## The volume per atom of crystals of space group Fm-3m: locating a chosen value

Here 13 crystals of space group Fm-3m are searched for a volume per atom of 9.422 Å³, within 1.000 Å³, with one candidate at a time calculated by PBE in GPAW. For every candidate the mean atomic mass is already known, as listed below.

```
candidate   mean atomic mass (u)
Nb3W                      115.64
Ti2Co21B6                  48.21
Cs2LiLaCl6                 62.44
Fe3Si                      48.91
Ca2FeH6                    15.78
K3PBr6                     62.77
AuSn3                     138.28
Ba2TiPbO6                  62.57
K2CuBiBr6                  83.01
Cs2CaZnBr6                 85.07
Rb2TeCl6                   56.80
HfZnF6                     44.73
MgIrPb2O6                  72.69
```

For crystals of space group Fm-3m, earlier results indicate that the volume per atom is mostly larger where the mean atomic mass is higher. The search uses this as a guide.

1. The first candidate is Fe3Si, and its volume per atom comes out as 11.110 Å³.
2. With the result above the target, HfZnF6 is chosen for its lower mean atomic mass of 44.73 u. It gives 16.823 Å³.
3. With HfZnF6, the result moved further from the target, against the guide, so the mean atomic mass alone does not settle the matter. The search goes on. Next, because the value is too high, comes Ca2FeH6, whose mean atomic mass of 15.78 u is lower. Its result is 9.642 Å³.

Since this is within the tolerance of the target value, this crystal is the one that was looked for, found after three runs.